Which of 11 crystals of the CsCl type has a Debye temperature of 327.0 K, to within 8.0 K? Candidates are calculated one after another with EAM in LAMMPS.

The table below shows the mean nearest-neighbour distance of each candidate, as obtained in earlier calculations.

```
candidate  mean nearest-neighbour distance (Å)
TaW                                     2.7930
AlCo                                    2.4221
ZrCu                                    2.7627
TaMo                                    2.7903
AlNi                                    2.4526
AgMo                                    2.7737
TiMo                                    2.7708
FeCo                                    2.4537
WMo                                     2.7437
TiNi                                    2.6391
TaFe                                    2.6199
```

Among crystals of the CsCl type, earlier results indicate that a larger mean nearest-neighbour distance mostly goes with a lower Debye temperature. The choice of candidates follows this trend.

The initial calculation, for TiNi, returns 362.6 K. That is too high, so the next candidate has a larger mean nearest-neighbour distance: WMo, at 2.7437 Å. It gives 405.5 K. Contrary to expectation, WMo gives a value further from the target. The mean nearest-neighbour distance is evidently not the only factor, and the search proceeds. With the value too high, TaW is chosen next for its larger mean nearest-neighbour distance of 2.7930 Å. The calculation returns 311.1 K. The straight line defined by the last two results meets the target at a mean nearest-neighbour distance of approximately 2.7847 Å. The next calculation is therefore for TaMo, whose mean nearest-neighbour distance of 2.7903 Å is the closest available, and it gives 327.6 K. This lies within the tolerance around the target of 327.0 K, so this crystal is the one sought. The search required four runs.